Using MACE 0.3.16 with MACE-MPA-0+D3(BJ), the volume per atom is calculated for candidates from 10 crystals of three elements, one at a time, until one reaches 15.531 Å³ within 0.500 Å³. For each candidate, the mean atomic mass is available in advance, as follows.

```
candidate          mean atomic mass (u)
LiTaO3 (P4/mbm)                   47.18
Zr2Se3S (P3m1)                    75.24
Mo2TeSe3 (P3m1)                   92.74
ZnPb3S4 (R-3m)                   101.90
YAlO3 (R32)                       32.78
ZrSiO4 (I4_1/amd)                 30.55
NaLi3C4 (Pmm2)                    11.48
GaAlAs2 (R3m)                     61.64
Cs2PbO3 (Cmcm)                    86.84
Zr3HfO8 (P-4m2)                   48.35
```

Earlier results for crystals of three elements show that those with a higher mean atomic mass mostly have a larger volume per atom, and this guides the choice of candidates.

Starting with ZrSiO4 gives a volume per atom of 11.181 Å³. Since the result is below the target, Zr3HfO8 is chosen next for its higher mean atomic mass of 48.35 u. Its result is 11.419 Å³. The value falls short of the target, so the next candidate should have a higher mean atomic mass. Zr2Se3S, at 75.24 u, gives 23.972 Å³. Linear estimate from the last two results: mean atomic mass about 57.16 u. Closest remaining candidate: GaAlAs2, at 61.64 u. Result: 22.830 Å³. No crystal meeting the requirement was identified. The results gathered so far, together with the selection rule, indicate a mean atomic mass in the range 48.35 u to 61.64 u. There is no untried candidate in that range. Of the crystals examined, Zr3HfO8 came nearest, at 11.419 Å³.